Our question is simple to state: what pressure brings the lattice parameter c of LiO (P6_3/mmc) to 7.3873 Å, to within 0.0080 Å? Calculations with PET-MAD-S 1.6+D3(BJ) in UPET 0.3.1 will tell us. Runs are available at 0, 1.5, 3, 4.5 and 6 GPa and at no other settings.

A first calculation at 0 GPa yields 7.4745 Å.

Our current value is too high. Because pressure usually shortens the lattice parameters, the next run uses 3 GPa, and the result is 7.3839 Å.

This result is close enough to the target, so the search stops after two runs.